Finding the biaxial strain in the (111) plane that gives CaS (rock salt) a desired c-axis lattice thermal conductivity at 300 K

At which biaxial strain in the (111) plane does the c-axis lattice thermal conductivity at 300 K of CaS (rock salt) come to 25.9 W/(m K), within a tolerance of 0.4 W/(m K)? To answer this, a series of PET-OMat-S calculations was run in UPET. Calculations are available only at -1.6, -0.8, +0.8 and +1.6 %, so the answer can be given only in terms of these settings.

The search begins at −0.8 %, where the calculation yields 24.5 W/(m K). Since the result is too low and the direction of change is not yet known, a second run is carried out at +1.6 %, which yields 18.4 W/(m K). From a straight line through the last two results, the target should be reached at about −1.35 %, and the run at the nearest available setting, −1.6 %, yields 26.2 W/(m K). No further calculation is required, as this result already lies within the tolerance.